Which of 9 crystals that contain magnesium comes to an effective electron mass of 0.26 mₑ, within 0.01 mₑ, was determined through successive mBJ calculations in VASP 6.6.1, one candidate per run. The crystal structures used in these calculations had previously been relaxed with PBE.

The table below lists the candidates together with their minimum direct gap, taken from earlier calculations.

```
candidate     structure  minimum direct gap (eV)
Mg4Zn3O7            R3m                    4.007
Mg2HgO3            Immm                    2.431
Mg2HgAsP           P3m1                    0.437
Mg2ZnAsP           P3m1                    1.741
MgZn2Cd2S5          R3m                    3.017
MgSiP2            I-42d                    2.164
Mg4Hf2SiSnN8         P1                    3.785
MgBeO2             P3m1                    5.934
MgSiO3              R-3                    7.693
```

For crystals that contain magnesium, earlier calculations indicate that the effective electron mass is mostly larger where the minimum direct gap is larger. The search made use of this.

For Mg4Zn3O7, the first crystal calculated, the effective electron mass is 0.46 mₑ. This is too high, so a crystal with a smaller minimum direct gap is taken next: Mg2HgAsP, with a minimum direct gap of 0.437 eV. It gives 0.24 mₑ. Too low a value calls for a larger minimum direct gap, so Mg2ZnAsP, with 1.741 eV, follows and gives 0.26 mₑ. Its result meets the target of 0.26 mₑ within the tolerance, which identifies it as the crystal sought.